At what pressure does Ga8SeS7 (P3m1) arrive at a lattice parameter a of 3.592 Å, give or take 0.002 Å? The search below answers this with PBE+D3(BJ) calculations in VASP 6.6.1. Runs are available at 0, 0.5, 1 and 2 GPa and at no other settings.

A first calculation at 0 GPa yields 3.610 Å.

It is known that pressure usually shortens the lattice parameters. Since the value found so far is too high, the search shifts accordingly to 0.5 GPa, where the result is 3.600 Å.

On a linear estimate, the target lies at about 0.90 GPa. The nearest setting that can be used is 1 GPa, and it gives 3.591 Å.

The result sits close enough to the target to count as a hit, and the search finishes after three runs.

Here is the full set of runs, in the order in which they were performed.

```
pressure (GPa)  a (Å)
0               3.610
0.5             3.600
1               3.591
```